The question is at which strain along [0001] under uniaxial stress the volume per atom of Co2Pd (CdI2 type) reaches 12.52 Å³, within 0.01 Å³. I answer it with MEAM calculations in LAMMPS. The protocol allows runs at -1.5, -0.75, 0, +0.75 and +1.5 % and at no other settings.

The first run, at 0 %, gives 12.46 Å³.

The last run left the value too low. Given that stretching a crystal usually gives it more volume, the next setting should be +0.75 %. With it I get 12.48 Å³.

Drawing a straight line through the last two runs puts the target at roughly +2.25 %. I take +1.5 %, the nearest available, and get 12.51 Å³.

With this the target is met, and I close the search after three runs.